## Adjusting strain along [100] under uniaxial stress to reach a chosen uniaxial stress in ZrHf2NbO8 (Pmm2)

Question: at which strain along [100] under uniaxial stress does the uniaxial stress of ZrHf2NbO8 (Pmm2) reach -2.721 GPa, within 0.300 GPa? Calculations with SevenNet-l3i5 in SevenNet 0.13.0 are used to find out. We can set up runs at -1.5, -0.75, +0.75 and +1.5 % and at no other setting.

Beginning with -0.75 %, the value comes out at -1.456 GPa.

Current value too high. As more stretching needs more tensile stress, -1.5 % is the setting to try now. It gives -2.926 GPa. That is within the tolerance of the target, so the search stops here.